The aim is to find the pressure at which Li2V3MnO8 (R3m) has a mean nearest-neighbour distance of 1.929 Å, to within 0.002 Å. Calculations use PBE in VASP 6.6.1. We can run the calculation at 0, 2, 4 and 8 GPa, but not at any other setting.

The search begins at 2 GPa, which gives 1.939 Å. The current result is too high, and pressure usually brings the atoms closer together. The search accordingly continues with 4 GPa and obtains 1.930 Å. The result is close enough to 1.929 Å, and no further runs are needed.